Which of 11 crystals of four elements has a volume per atom of 29.8 Å³, within 0.6 Å³? To answer this, we calculate the volume per atom of one candidate after another with PET-OMAD-S in UPET.

Each candidate's mean atomic mass is known already, and the table below lists it.

```
candidate          mean atomic mass (u)
Ca2Li2SbAs (Pmm2)                  48.5
Ta2NbAl2W3 (C2)                   132.5
Sc4AlGaN6 (C2)                     30.0
HfTiGe2O8 (Immm)                   41.6
ScZnAlO4 (R3m)                     28.8
ZnSiAsP (P3m1)                     49.8
AlGa4Sb4N (R3m)                    80.7
Ga6SbAsP4 (C222)                   61.6
ZrSi3Ge2C2 (P3m1)                  43.1
Sc2Sb2Te5Se (Cm)                  105.0
NbSi2SnC2 (P3m1)                   48.6
```

For crystals of four elements, earlier results indicate that the volume per atom is mostly larger where the mean atomic mass is higher. The choice of candidate is guided accordingly.

The search starts at ZnSiAsP, whose calculated volume per atom is 20.3 Å³.

Too low a value calls for a higher mean atomic mass. The next candidate is Sc2Sb2Te5Se, at 105.0 u, and it yields 29.6 Å³.

This meets the requirement, and the search is complete after two runs.